### Tuning the volume per atom of Tl3GeF7 (P4/mbm) by biaxial strain in the (001) plane

The aim was to find the biaxial strain in the (001) plane at which Tl3GeF7 (P4/mbm) attained a volume per atom of 16.88 Å³ within 0.03 Å³. Calculations were performed with PBEsol in GPAW. Only the settings -1.6, -0.8, 0, +0.8 and +1.6 % were available for the calculations.

We started at 0 % and obtained 16.99 Å³.

The result was too high, so the next setting was taken on the side indicated by the relation that stretching a crystal usually gives it more volume. -0.8 % was then calculated, giving 16.87 Å³.

This value fell within the tolerance, so the search was concluded after two runs.